This search concerns Ba2HfS4 (I4/mmm): which biaxial strain in the (001) plane brings its minimum direct gap to 0.75 eV, within 0.01 eV? Each run is a calculation with PBEsol in the unnamed code. The available settings are limited to -2.25, -1.5, -0.75 and 0 %, and no runs can be made at other values.

Starting at 0 %, the result is 0.78 eV. Since the first run was made at an extreme setting and returned a value that was too high, the search can continue in one direction only. The next run used -1.5 % and gave 0.72 eV. The last two runs, joined by a straight line, point to about -0.75 %. At -0.75 %, the nearest setting available, the result is 0.75 eV. This agrees with the target of 0.75 eV within the tolerance. The search stops.